The task is to find the shear strain between [1-100] and [11-20] that brings the band gap of SiC (P6_3mc) to 1.65 eV, within 0.02 eV. Each run is a calculation with PBEsol in SIESTA. Only the settings 0, +1.5, +3 and +4.5 % are available for the calculations.

A first calculation at 0 % yields 2.10 eV.

The first setting lies at the end of the range. Its value is too high. So the search continues on the one side that is left, with +1.5 %. This gives 1.98 eV.

We draw a straight line through the last two results. It meets the target near +5.6 %. We run at +4.5 %, the closest setting, and get 1.64 eV.

The value matches the target within the tolerance. The search is complete after three runs.